Which of the crystals that contain cadmium has the wanted effective hole mass

Which of these 10 crystals that contain cadmium reaches an effective hole mass of 0.283 mₑ within 0.040 mₑ? Running them in turn with optB88-vdW in CP2K. Each candidate already has a calculated minimum direct gap. The values are below.

| candidate | structure | minimum direct gap (eV) |
|---|---|---|
| CdSnO2 | P4/nmm | 1.36 |
| CdGe2Br6 | P-3m1 | 2.23 |
| CsCdCl3 | cubic perovskite | 2.06 |
| Na2Cd3Te4 | P-43m | 0.76 |
| CsLuCdTe3 | Cmcm | 1.54 |
| CsLuCdSe3 | Cmcm | 2.01 |
| CdH2O2 | P-3m1 | 2.00 |
| CdS | zinc blende | 0.88 |
| Sc2CdS4 | spinel | 0.97 |
| In2CdS4 | spinel | 0.95 |

For crystals that contain cadmium, a larger minimum direct gap mostly goes with a larger effective hole mass. That is from earlier results. We use it to pick the next candidate.

Run 1 is CdSnO2. Its effective hole mass comes out at 0.872 mₑ. The value is too high. With a smaller minimum direct gap of 0.76 eV, Na2Cd3Te4 is next and gives 0.241 mₑ. Linear estimate for minimum direct gap: 0.80 eV. CdS is closest among those left, with 0.88 eV. Value 0.255 mₑ. This crystal is the one we wanted. Search done after three runs.